### Search over biaxial strain in the (001) plane for a target density of Pb5SeS4 (C2/m)

For Pb5SeS4 (C2/m), the biaxial strain in the (001) plane is sought at which the density equals 7.20 g/cm³ to within 0.02 g/cm³. The runs were made in SevenNet 0.13.0 with SevenNet-l3i5. The runs are limited to -1.5, 0, +1.5 and +3 %, and no other settings can be calculated.

A first run was made at 0 %, giving 7.45 g/cm³. With the value so far being too high, the search is moved towards +1.5 %, because stretching a crystal usually lowers its density. This run gives 7.33 g/cm³. A straight line through the last two runs reaches the target at about +3.1 %. The nearest available setting, +3 %, was run next and gave 7.20 g/cm³. This agrees with the target of 7.20 g/cm³ within the tolerance. The search is therefore completed, after three runs.